Here the search runs over 12 crystals that contain gallium: the aim is a minimum direct gap of 0.33 eV, within 0.06 eV, and each candidate is calculated on its own with PBEsol in SIESTA.

Previous calculations supply the volume per atom of all the candidates, gathered in the table below.

| candidate | volume per atom (Å³) |
|---|---|
| GaN (P4_2/mnm) | 12.057 |
| Ga4InBN6 (P3m1) | 11.267 |
| GaAlN2 (Pmn2_1) | 11.023 |
| GaInCdO4 (R3m) | 12.991 |
| AlGa2Sb3 (Imm2) | 29.174 |
| GaAlSb2 (R3m) | 29.383 |
| Ga2CuAgO4 (P-6m2) | 11.555 |
| Ga2HgSe4 (I-4) | 25.135 |
| GaAuSiSe4 (I-4) | 24.671 |
| GaInCu2O4 (P-3m1) | 12.413 |
| Ga2In2SiO8 (C2/m) | 12.270 |
| Al2GaP3 (I-4m2) | 20.648 |

For crystals that contain gallium, past results indicate that the volume per atom and the minimum direct gap tend to move in opposite directions. A larger volume per atom therefore points to a smaller minimum direct gap, which informs the next choice.

The search opens with GaN, and the result is 1.89 eV.

Since the value is above the target, a crystal with a larger volume per atom comes next. AlGa2Sb3, whose volume per atom is 29.174 Å³, yields 0.46 eV.

That is too high, so the next candidate should have a larger volume per atom: GaAlSb2, with 29.383 Å³. It gives 0.31 eV.

With 0.31 eV, GaAlSb2 hits the target of 0.33 eV, after three runs in total.